Task: among 11 crystals of space group R-3m that contain sulfur, find one whose density of states near the Fermi level is 0.24 states/eV per atom, within 0.02 states/eV per atom. Candidates are computed one after another. We use PBEsol in VASP 6.6.1. Each candidate's volume per atom was calculated before. The values are listed here.

```
candidate	volume per atom (Å³)
Cd2SeS	21.0
Zn4SnS5	17.2
Hg4SnS5	20.9
InCo3BiS2	15.6
VGaS2	17.0
MnCoS2	13.5
Pd3Bi2S2	20.2
TaHgS2	20.7
Ga2TeS	20.8
Co3PtSiS2	13.1
Sc2Ni3S2	14.5
```

For crystals of space group R-3m that contain sulfur, volumes per atom and densities of states near the Fermi level mostly move in opposite directions in earlier results. So a larger volume per atom points to a lower density of states near the Fermi level. The choice follows this rule. First candidate: TaHgS2, with a density of states near the Fermi level of 0.38 states/eV per atom. This is too high. So a crystal with a larger volume per atom comes next. That is Cd2SeS, with a volume per atom of 21.0 Å³. It gives 0.23 states/eV per atom. Cd2SeS meets the target with 0.23 states/eV per atom. The search took two runs.